Screening crystals that contain sulfur for a chosen mean nearest-neighbour distance

Among 13 crystals that contain sulfur, we look for one whose mean nearest-neighbour distance equals 2.4522 Å to within 0.0200 Å. The mean nearest-neighbour distance is calculated with r2SCAN in GPAW 26.7.0, one candidate after another. For each candidate the mean atomic mass is already known, as the following table shows.

```
candidate   structure  mean atomic mass (u)
AlGaS2         I4/mcm                    40
CuInS2           P3m1                    61
Hf3SnS8          R-3m                    76
Zr2Hf2SeS7         Cm                    70
Zn2AlAgS4       I-42m                    49
Li2ZnSiS4         I-4                    29
GaAuS2          I-42d                    83
MnCdS2             Cm                    58
Ga2AgAsSeS     C222_1                    72
ZnPbSeS          Pmm2                    96
SnPbSeS        P4/mmm                   109
BaAg2S2        I4/mmm                    83
TlCuSeS          Pmm2                    95
```

Since earlier results for crystals that contain sulfur mostly pair a higher mean atomic mass with a larger mean nearest-neighbour distance, we can use the mean atomic mass to steer the search among these candidates.

1. For the first candidate, Zr2Hf2SeS7, the mean nearest-neighbour distance comes to 2.5621 Å.
2. As the last result is too high, we pick MnCdS2, whose mean atomic mass of 58 u is lower, and find 2.4419 Å.

The result lies close enough to the target of 2.4522 Å, and this crystal is therefore the one sought.